At what biaxial strain in the (11-20) plane is the volume per atom of Si3Ge4Sn (P3m1) equal to 23.963 Å³, within 0.040 Å³? PET-OMat-S calculations in UPET 0.3.1 give the answer. The available settings are -1, -0.5, 0, +0.5 and +1 %, and no others can be run.

A run at 0 % yields 23.897 Å³.

+0.5 % comes next, because stretching a crystal usually gives it more volume and the value so far is too low. It gives 24.076 Å³.

Between 0 % and +0.5 % the result crosses 23.963 Å³, yet neither setting lands within the tolerance. No setting in between is available. The nearest result is 23.897 Å³, from 0 %. Interpolating linearly gives about +0.18 %.